At what strain along [0001] under uniaxial stress does the density of NbB2 (P6/mmm) come to 6.695 g/cm³, within 0.006 g/cm³? Calculations with SevenNet-l3i5 in SevenNet will settle this. It is worth stating the constraint explicitly: the only settings available for runs are -2, -1, 0, +1 and +2 %.

The first calculation is done at 0 %. It gives 6.755 g/cm³.

The value so far is too high. Since stretching a crystal usually lowers its density, the next setting should lie on the side this indicates, and so we take +2 %, which gives 6.699 g/cm³. With this the target of 6.695 g/cm³ is reached within the tolerance, and the search ends after two runs.